This section determines the share of B replaced by Al required for BP (single layer) to reach a mean nearest-neighbour distance of 1.97 Å within 0.02 Å. All runs were performed in GPAW 26.7.0 at the PBEsol level. No settings other than 0, 25, 50, 75 and 100 % are accessible in the calculations.

Starting at 0 % gave 1.85 Å. A value that was too low was obtained with the first run, which used an extreme setting. Settings on one side only are left to be tried. 25 % was run next and yielded 1.92 Å. A straight line through the last two runs reaches the target at about 43 %. The nearest available setting, 50 %, gave 1.96 Å. This lies within the tolerance, and the search was completed.